Which of 8 crystals of space group P4/nmm has a minimum direct gap of 5.30 eV, within 0.20 eV? We calculate the minimum direct gap for one candidate at a time with AM05 in Quantum ESPRESSO 7.5. All crystal structures had been relaxed with r2SCAN before these calculations. The table gives the known mean atomic mass of each candidate.

```json
[
  {"candidate": "SnClF", "mean atomic mass (u)": 57.7},
  {"candidate": "BaClF", "mean atomic mass (u)": 63.9},
  {"candidate": "CaClF", "mean atomic mass (u)": 31.5},
  {"candidate": "LaTeCl", "mean atomic mass (u)": 100.7},
  {"candidate": "LaCuSeO", "mean atomic mass (u)": 74.4},
  {"candidate": "SrClF", "mean atomic mass (u)": 47.4},
  {"candidate": "PbClF", "mean atomic mass (u)": 87.2},
  {"candidate": "LaCuSO", "mean atomic mass (u)": 62.6}
]
```

Among crystals of space group P4/nmm, those with a higher mean atomic mass mostly have a smaller minimum direct gap, according to earlier results. The search follows this.

1. Starting with PbClF, we obtain 3.37 eV.
2. Since the value is too low, the next candidate has a lower mean atomic mass. That is BaClF, with 63.9 u. Its result is 5.39 eV.

So this crystal is the one. The search took two runs.